Screening crystals that contain nitrogen for band gap

Among 13 crystals that contain nitrogen, the one sought has a band gap of 1.316 eV, allowing 0.100 eV. Its band gap is obtained candidate by candidate with r2SCAN in VASP. The geometries used here come from an earlier relaxation with PBEsol.

Known values of mean atomic mass for all candidates are listed below.

| candidate | structure | mean atomic mass (u) |
|---|---|---|
| Sc2GaN3 | Pm | 33.6 |
| WMo3N4 | P-6m2 | 66.0 |
| YScIn2N4 | Cm | 52.4 |
| CaLi4N2 | I4_1/amd | 13.7 |
| YAlN2 | C2/m | 36.0 |
| AlGaIn3N5 | Cm | 51.1 |
| Au2HgN | P4/mmm | 152.1 |
| NbAlCN | P4/mmm | 36.5 |
| AlGa4As4N | R3m | 62.0 |
| Sc3AlN4 | I4/mmm | 27.2 |
| Al7InN8 | P4/mmm | 26.0 |
| NaSbN2 | I-42d | 43.2 |
| InAlN2 | R3m | 42.5 |

For crystals that contain nitrogen, earlier results show that the band gap is mostly smaller where the mean atomic mass is higher. This rule guides which candidate comes next.

The first candidate is NbAlCN, with a band gap of 0.000 eV. With the result too low, CaLi4N2 is chosen for its lower mean atomic mass of 13.7 u. It returns 1.842 eV. Linear estimate: a mean atomic mass near 20.2 u. The closest remaining candidate is Al7InN8, at 26.0 u, with a result of 2.956 eV. Al7InN8 does not follow the rule of thumb: its result lies further from the target. The mean atomic mass is only part of the picture. Since the result exceeds the target, YAlN2 follows, its mean atomic mass being higher at 36.0 u. The result is 1.338 eV. Here the crystal that was looked for is found, and no further candidates are needed.